Calculations with LDA, carried out in SIESTA for one candidate after another, are used to find which of 12 sheets that contain selenium has an electron affinity of 4.394 eV within 0.070 eV. Geometries were taken from an earlier relaxation with PBE+D3(BJ).

The table that follows lists the band gap of each candidate, taken from earlier calculations.

| candidate | form | band gap (eV) |
|---|---|---|
| AlAuSe2 | 4 layers | 0.41 |
| WSe2 | 2 layers | 1.29 |
| Bi3SbTe3Se3 | 2 layers | 0.40 |
| InSb2Se4Br | single layer | 1.17 |
| BiSb3Te3Se3 | 2 layers | 0.40 |
| GaSe | single layer | 1.99 |
| GeSn2Se6 | 3 layers | 0.31 |
| MoSe2 | 3 layers | 0.94 |
| HfPtSe4 | single layer | 0.60 |
| Ga4Te2SeS | single layer | 1.52 |
| ZrHfSnSe6 | 2 layers | 0.24 |
| Hf3TeSe5 | single layer | 0.27 |

Within sheets that contain selenium, earlier results show the electron affinity mostly falling as the band gap rises, so that a larger band gap points to a smaller electron affinity. This guides the selection. Calculated first, BiSb3Te3Se3 has an electron affinity of 5.044 eV. Since the value exceeds the target, the search moves to MoSe2, whose band gap of 0.94 eV is larger. Its result is 4.394 eV. This crystal is the one sought, and the search ends after two runs.